For V7Ru (I4/mmm), the aim is a density of 7.299 g/cm³ within 0.005 g/cm³. The strain along [001] under uniaxial stress is varied, and each setting is calculated with r2SCAN in VASP 6.6.1. The calculations are restricted to the following settings: -4.5, -3, -1.5 and 0 %.

The first run, at 0 %, gives 7.192 g/cm³.
With the value too low, the choice of the next setting follows from the fact that stretching a crystal usually lowers its density. Accordingly, -1.5 % is tried next, and it yields 7.229 g/cm³.
Drawing a straight line through the two most recent points gives roughly -4.3 % for the target. The closest setting we can use is -4.5 %, and it yields 7.298 g/cm³.
The search is therefore complete after three runs.